### Finding the biaxial strain in the (001) plane that gives ZrNb3 (Cmmm) the mean nearest-neighbour distance we want

Our task is to find the biaxial strain in the (001) plane at which ZrNb3 (Cmmm) has a mean nearest-neighbour distance of 2.7729 Å, within 0.0020 Å. We shall do this by running PBEsol calculations in VASP. Only the following settings are available for the runs: -2.4, -1.2, 0, +1.2 and +2.4 %.

Starting at 0 %, we obtain 2.7942 Å. This is above the target. To see which way to move, we need a second run, so we try -1.2 % and get 2.8032 Å. If we draw a straight line through the last two results, it meets the target at roughly +2.8 %. We therefore run at +2.4 %, the closest available setting, and get 2.7723 Å. This is near enough to 2.7729 Å, so we stop after three runs.